The search looks among 14 films that contain germanium for one with a work function of 4.352 eV, within 0.060 eV. Each candidate is calculated in turn with PBEsol in VASP. Earlier calculations provide the mean nearest-neighbour distance of all candidates. They are collected in the table below.

\begin{tabular}{lrrr}
\hline
candidate & crystal structure & film & mean nearest-neighbour distance (Å) \\
\hline
Ni2Pt2Si3Ge(010) & – & 11 Å, Ge at the surface & 2.36 \\
Sc2CdAgGe2(10-10) & – & 8 Å, Cd at the surface & 2.69 \\
PdPtGe2(100) & Pmn2\_1 & 5.5 Å & 2.46 \\
NiPtSiGe(010) & Pmc2\_1 & 17.7 Å & 2.34 \\
Ca2AgGe(010) & Amm2 & 7.7 Å & 2.81 \\
MgMnGe(001) & – & 13 Å, Mg at the surface & 2.56 \\
PdIrGe(100) & P4/nmm & 3.8 Å & 2.50 \\
NiPtGe2(100) & Pmn2\_1 & 3.6 Å & 2.46 \\
Ni2SiGe(100) & Pmn2\_1 & 10.1 Å & 2.28 \\
PtIrSiGe(100) & Pmn2\_1 & 7.2 Å & 2.37 \\
GeC(001) & rock salt & 4.3 Å & 2.09 \\
W3Si4Ge2(010) & Fmm2 & 13.8 Å & 2.55 \\
RuGeO4(010) & Cmmm & 6.3 Å & 1.86 \\
Ni2Pt2SiGe(11-20) & P3m1 & 7.8 Å & 2.34 \\
\hline
\end{tabular}

Earlier results for films that contain germanium show that those with a larger mean nearest-neighbour distance mostly have a smaller work function. This trend guided the choice of candidates. The first candidate is MgMnGe(001). Its work function is 3.569 eV. The result is too low. The next crystal, Ni2SiGe(100), has a smaller mean nearest-neighbour distance of 2.28 Å. It yields 4.792 eV. The last two results define a straight line. It reaches the target near a mean nearest-neighbour distance of 2.38 Å. PtIrSiGe(100), with 2.37 Å, is closest. It yields 4.894 eV. The result for PtIrSiGe(100) goes against the rule of thumb. It lies further from the target. Factors other than the mean nearest-neighbour distance matter as well. The search goes on. A crystal with a larger mean nearest-neighbour distance was needed after this high value, and W3Si4Ge2(010), at 2.55 Å, was calculated, giving 4.407 eV. This is the crystal that was looked for. No further crystals were checked.